### Tuning the in-plane stress of Ti3Ta3Al2C4 (P3m1) by biaxial strain in the (10-10) plane

The aim is to find the biaxial strain in the (10-10) plane at which the in-plane stress of Ti3Ta3Al2C4 (P3m1) reaches −4.364 GPa, within 0.400 GPa. This is determined from MACE-MPA-0 calculations in MACE 0.3.16. No runs can be made at settings other than -1, -0.5, +0.5 and +1 %.

Starting at −0.5 %, the result is −2.148 GPa.

The last result is too high. Given that more stretching needs more tensile stress, the search moves to −1 %. This setting yields −4.438 GPa.

The value falls inside the tolerance, which ends the search.

Interpolated between the runs, the setting for exactly −4.364 GPa is about −0.984 %.